Adjusting biaxial strain in the (0001) plane to reach a target maximum zone-centre phonon frequency without LO shift in ZnO (wurtzite)

At which biaxial strain in the (0001) plane does ZnO (wurtzite) have a maximum zone-centre phonon frequency without LO shift of 559 cm⁻¹, to within 3 cm⁻¹? Calculations with PET-MAD-S 1.6 in UPET are used to answer this. At present, the calculations can be carried out at -3, -1.5, 0, +1.5 and +3 % only.

A first run at 0 % comes out at 545 cm⁻¹. That is too low, and one run does not show which way to go, so a second run follows at +3 %. It gives 518 cm⁻¹. Next, -1.5 % is chosen as the setting nearest to -1.6 %, where a straight line through the last two runs meets the target. It gives 559 cm⁻¹. Here the result falls within the tolerance around the target 559 cm⁻¹, and the search ends.